This section determines which biaxial strain in the (0001) plane brings the strain normal to the plane of Ge3Sn (P-6m2) to -0.741 % within 0.070 %, using r2SCAN in GPAW 26.7.0. Calculations are available only at -2, -1, +1 and +2 %.

The initial run is made at -2 % and gives 0.747 %. So far the value is too high. It is known that a crystal that is stretched in a plane usually gets thinner across it. The next run accordingly used +1 % and obtained -0.409 %. A linear estimate from the last two runs places the target near +1.9 %. The closest setting that can be used is +2 %, and it yields -0.719 %. The value falls within the tolerance, which ends the search after three runs.